**Matching a wanted effective hole mass in Si2As2O (Cmc2_1) by changing the share of Si replaced by Ge**

For Si2As2O (Cmc2_1), I look for the share of Si replaced by Ge at which the effective hole mass comes to 0.43 mₑ, within 0.01 mₑ, using PBEsol in VASP 6.6.1. Keep in mind that the setup allows 25, 50, 75 and 100 % and nothing else.

The first run, at 50 %, gives 0.50 mₑ.

Too high so far, and one point does not show which way to move. A second run at 75 % gives 0.43 mₑ.

This meets the target 0.43 mₑ within the tolerance, so no further runs are needed.